The task is to find which of 15 crystals with the Heusler structure has a bulk modulus of 108.5 GPa, within 10.0 GPa. The bulk modulus is calculated with MACE-MPA-0 in MACE 0.3.16, one candidate at a time.

The table below lists the mean nearest-neighbour distance of each candidate, as known from earlier calculations.

```
candidate  mean nearest-neighbour distance (Å)
Ac2ZnSn                                 3.4844
TiAlRu2                                 2.6454
CoRu2Sn                                 2.6676
TaAgRu2                                 2.7317
MnGaCo2                                 2.4868
TiFe2C                                  2.3051
HfRu2Sn                                 2.7743
V2CrFe                                  2.5050
CdCo2Hg                                 2.7281
AlOs2Mo                                 2.6429
ZrCu2Au                                 2.7383
ZrCdCu2                                 2.7823
NaGa2Cd                                 3.0414
ZrAlCu2                                 2.7037
Li2TiAl                                 2.6686
```

In earlier results for crystals with the Heusler structure, the crystals whose mean nearest-neighbour distance is larger mostly have a bulk modulus that is lower. This trend guides the choice. For HfRu2Sn, the first candidate, the calculation gives a bulk modulus of 221.2 GPa. The result lies above the target. We therefore turn to a crystal with a larger mean nearest-neighbour distance, namely NaGa2Cd (3.0414 Å), and obtain 33.0 GPa. Too low. Following the rule of thumb, we choose ZrCdCu2, whose mean nearest-neighbour distance of 2.7823 Å is smaller, and find 112.8 GPa. Its result lies within the tolerance of the target, so this is the crystal sought, found after three runs.